Finding a target shear modulus among crystals that contain barium

Among 10 crystals that contain barium, which one has a shear modulus of 43.86 GPa (within 1.00 GPa)? We compute candidates singly with PET-MAD-S 1.6 in UPET.

Earlier calculations supply the volume per atom for all candidates. We list them in the table below.

<table>
<tr><th>candidate</th><th>structure</th><th>volume per atom (Å³)</th></tr>
<tr><td>BaCl2</td><td>fluorite</td><td>32.949</td></tr>
<tr><td>Ba2AuP</td><td>Heusler</td><td>30.548</td></tr>
<tr><td>BaPH</td><td>R3m</td><td>24.472</td></tr>
<tr><td>BaCaGa4P4</td><td>P-3m1</td><td>22.288</td></tr>
<tr><td>Ba2SiGe3</td><td>Imm2</td><td>27.405</td></tr>
<tr><td>Ba2Sn2N3F3</td><td>Cm</td><td>16.569</td></tr>
<tr><td>BaSrIn6</td><td>Fm-3m</td><td>29.555</td></tr>
<tr><td>Ba3Al2Pb2</td><td>Immm</td><td>36.927</td></tr>
<tr><td>BaLi4P2</td><td>I4_1/amd</td><td>25.208</td></tr>
<tr><td>BaAl4Si3</td><td>P4/mmm</td><td>21.396</td></tr>
</table>

We let earlier results guide the choice: for crystals that contain barium, the shear modulus is mostly lower where the volume per atom is larger.

BaLi4P2 comes first. Its shear modulus is 12.33 GPa. We need a smaller volume per atom and take Ba2Sn2N3F3, with 16.569 Å³. It returns 43.68 GPa. With this the target 43.86 GPa is reached, and this crystal is our answer. The search uses two runs.